To find out at which biaxial strain in the (001) plane the volume per atom of Pt2NCl (P4_2) equals 21.445 Å³ within 0.020 Å³, a series of PET-OMat-S runs was made in UPET 0.3.1. Keep in mind that results exist only at 0, +0.5, +1 and +1.5 %.

The search begins at 0 %, with a result of 21.305 Å³.

The value so far is too low. Since stretching a crystal usually gives it more volume, the next setting to try is +0.5 %, which gives 21.433 Å³.

That counts as a match for the target, and the search ends here after two runs.